### Screening crystals that contain gallium by band gap

Which of 14 crystals that contain gallium has a band gap of 2.1 eV, within 0.1 eV? The band gap is calculated with PBE in CP2K 2026.2, one candidate at a time. The structures used here come from an earlier relaxation with r2SCAN. The table below lists the mean atomic mass of every candidate, known beforehand.

| candidate | structure | mean atomic mass (u) |
|---|---|---|
| AlGa2As3 | Imm2 | 65.20 |
| Sc3Ga5N8 | P3m1 | 37.22 |
| LuGaO3 | R3c | 58.54 |
| AlGaIn6Se8 | Amm2 | 88.59 |
| Al4GaAs5 | Cm | 55.23 |
| AlGaInSb2As | Pm | 88.33 |
| GaTlSe2 | I4/mcm | 108.01 |
| ScGa2InO6 | R3 | 39.52 |
| AlGa3Sb4 | Amm2 | 90.40 |
| GaB5Sb6 | Cm | 71.19 |
| GaAlAs2 | Cm | 61.64 |
| GaAgSe2 | I-42d | 83.88 |
| GaInBN3 | P3m1 | 39.56 |
| GaB5As6 | Cm | 47.78 |

Earlier results hold a useful trend for crystals that contain gallium. Their band gaps mostly fall as their mean atomic masses rise, so a higher mean atomic mass points to a smaller band gap, and this guides the choice.

1. Starting with AlGaInSb2As, the band gap comes out as 0.0 eV.
2. The result is too low. With a lower mean atomic mass of 47.78 u, GaB5As6 is next and gives 0.5 eV.
3. Below the target: the next choice is Sc3Ga5N8, with a lower mean atomic mass of 37.22 u, giving 2.1 eV.

That meets the tolerance. The search ends here after three runs.